Determination of the pressure required for a target lattice parameter c in Sn2TeSe (R-3m)

The lattice parameter c of Sn2TeSe (R-3m) was calculated with UPET 0.3.1 at the PET-OMat-S level for several values of the pressure, until a value of 21.2383 Å was reached within 0.0500 Å. Only the settings 0, 1.5, 3 and 6 GPa could be sampled in the calculations.

At 1.5 GPa, a value of 21.3260 Å was obtained.

The value obtained so far was too high. Since pressure usually shortens the lattice parameters, the search moved to 3 GPa, which gave 21.0817 Å. The search ends without a suitable setting. The target of 21.2383 Å lies between the results for the neighbouring settings 1.5 GPa and 3 GPa, but neither of them is within the tolerance. The closest result, 21.3260 Å, is obtained with 1.5 GPa. Linear interpolation between the two results places the target at approximately 2.0 GPa.